The net spin moment per atom across crystals that contain iron and how to locate a target value

The task is to find, among 9 crystals that contain iron, one whose net spin moment per atom is 1.477 μB to within 0.050 μB. Each candidate is calculated in turn with LDA in FLEUR. Before these calculations, the structures had been relaxed with PBE, which is not the method used for the values here.

Before starting, it helps to look at what is already known. The density of states near the Fermi level of each candidate has been calculated before and is given below.

```
candidate           DOS within 0.2 eV of the Fermi level (states/eV per atom)
Fe3Pt2 (I4/mmm)                                                         1.006
Fe2CoCu (Pmmm)                                                          1.016
ZrInFeAu (P4mm)                                                         0.585
Fe2CoPd (R3m)                                                           1.101
AlFeNiRu (F-43m)                                                        0.951
Fe3Mo3Sn2 (P-6m2)                                                       0.659
SrCaFe2O6 (P4/mmm)                                                      0.234
FeCo3 (P4/mmm)                                                          1.221
Fe2CoNi (P2/m)                                                          1.112
```

Earlier results for crystals that contain iron suggest a trend: a higher density of states near the Fermi level usually comes with a larger net spin moment per atom. The choice of candidates follows this trend.

We start with Fe3Mo3Sn2. Its net spin moment per atom is 0.844 μB.

That is too low, so we turn to a crystal with a higher density of states near the Fermi level: Fe3Pt2, with 1.006 states/eV per atom. It gives 1.706 μB.

Drawing a straight line through the two latest results, we expect the target at a density of states near the Fermi level of about 0.914 states/eV per atom. We take AlFeNiRu, at 0.951 states/eV per atom, and obtain 0.985 μB.

After three runs, the search ends without a match. The results so far, together with the rule that guided the search, place the wanted crystal at a density of states near the Fermi level between 0.951 states/eV per atom and 1.006 states/eV per atom, but none of the untried candidates falls in that range. The closest result was that of Fe3Pt2, at 1.706 μB.